This memo tracks a search: for NiCu5 (C2/m), what biaxial strain in the (001) plane brings the strain normal to the plane to -0.71 % within 0.10 %? Each run uses PET-OMAD-S in UPET. Keep in mind that the calculations can only be done at -2, -1, +1 and +2 %.

Starting point: -2 %, which gives 1.39 %. So far the result is too high. We know that a crystal that is stretched in a plane usually gets thinner across it, so that points to -1 % as the next setting. It gives 0.69 %. A straight line through the last two runs reaches the target at about +1.0 %. The nearest available setting is +1 %, which gives -0.72 %. The search ends here, since this is within the tolerance. Total: three runs.